# Target mean nearest-neighbour distance among crystals that contain sulfur

The aim was to find which of 15 crystals that contain sulfur had a mean nearest-neighbour distance of 2.51 Å, within 0.02 Å. The mean nearest-neighbour distance was calculated for one candidate at a time with SCAN+rVV10 in VASP 6.6.1.

Known values of the mean atomic mass for the candidates were as follows:

| candidate | mean atomic mass (u) |
|---|---|
| InS (Pnnm) | 73 |
| MgCd2S3 (Immm) | 58 |
| Zr3HfS8 (P-3m1) | 59 |
| AlAgS2 (P3m1) | 50 |
| Mg4TeS3 (Cm) | 40 |
| MgCd2SeS2 (Imm2) | 65 |
| HgS (wurtzite) | 116 |
| Cd4TeS3 (P-43m) | 84 |
| CuAu2PS4 (I-4) | 77 |
| Bi4Te4SO (P2/m) | 139 |
| Ga2S3 (I4_1md) | 47 |
| Be2SeS (P-4m2) | 32 |
| TiS2 (Cm) | 37 |
| Ta2S5 (Cmmm) | 75 |
| Al3CuP2S2 (P-4m2) | 34 |

The choice was guided by earlier results for crystals that contain sulfur, in which a higher mean atomic mass mostly went with a larger mean nearest-neighbour distance.

The first candidate was HgS, with a mean nearest-neighbour distance of 2.55 Å. Too high, so the search moved to a lower mean atomic mass, choosing Cd4TeS3 at 84 u. It gave 2.59 Å. With Cd4TeS3, the result moved away from the target despite its mean atomic mass. The rule of thumb did not hold here, and the search went on. Being too high, the result pointed to a lower mean atomic mass. InS (73 u) was calculated next and gave 2.51 Å. That result was within the tolerance, and the search among the crystals ended with this one.